We search 15 crystals that contain bismuth for a minimum direct gap of 2.061 eV within 0.100 eV, running WC in GPAW 26.7.0 for one candidate after another. Structure relaxation was done earlier, with PBEsol.

For all candidates, the mean atomic mass is known in advance:

```
candidate         structure  mean atomic mass (u)
GaBiO3                  R3c                  65.3
BiFeO3                  R3c                  62.6
Bi2SO2               I4/mmm                  96.4
AlB2BiO6                 C2                  35.4
AlBiO3                 P4mm                  56.8
NaBiTeSe                R3m                 109.6
Ge2Bi2Te5                Cm                 133.5
Ag5BiS4              Cmc2_1                  87.7
LiBiO3                 R-3c                  52.8
Bi2Se3                 Pnma                 131.0
AlBiO3     cubic perovskite                  56.8
KLiBi2O6                 R3                  56.0
BiVO4                I4_1/a                  54.0
BiPO4                I4_1/a                  50.7
BiVO4              I4_1/amd                  54.0
```

Earlier results for crystals that contain bismuth show that those with a higher mean atomic mass mostly have a smaller minimum direct gap. This guides the choice of the next candidate.

For KLiBi2O6, the first candidate, the calculated minimum direct gap is 0.352 eV. Since the value is too low, we choose AlB2BiO6, whose mean atomic mass is lower at 35.4 u. The result is 4.431 eV. Joining the last two results by a straight line gives a mean atomic mass of about 47.4 u. BiPO4, with 50.7 u, is nearest among those left and yields 3.553 eV. That is too high, so a crystal with a higher mean atomic mass comes next: BiVO4 (I4_1/a), with a mean atomic mass of 54.0 u. It gives 2.040 eV. With this result, the sought crystal is found and the search is complete.